### Finding the biaxial strain in the (010) plane that gives SiGeSnO6 (P1) a chosen volume per atom

We want the biaxial strain in the (010) plane at which SiGeSnO6 (P1) has a volume per atom of 14.59 Å³. A deviation of up to 0.02 Å³ is acceptable. The calculations use r2SCAN in VASP. Only the settings 0, +0.8, +1.6 and +2.4 % are open to us.

We begin at 0 %. The result is 14.37 Å³. At this point the value is too low. A known fact helps here: stretching a crystal usually gives it more volume. It points the search toward +1.6 %. The value for +1.6 % is 14.59 Å³. The target is reached at +1.6 %, with 14.59 Å³. This took two runs.